We ask at which biaxial strain in the (100) plane the volume per atom of Ga3AsN2 (I-4m2) reaches 14.599 Å³, within 0.040 Å³, and answer this with calculations using PBE in VASP. We restrict the runs to -4.5, -3, -1.5 and 0 %, and no intermediate settings are computed.

We begin at −1.5 % and obtain 14.871 Å³. The current result is too high, and stretching a crystal usually gives it more volume. The next run therefore uses −4.5 % and yields 14.326 Å³.

A linear estimate places the target at about −3.0 %. Taking the nearest available setting, −3 %, we obtain 14.579 Å³. This meets the target of 14.599 Å³ within the tolerance, so no further runs are needed.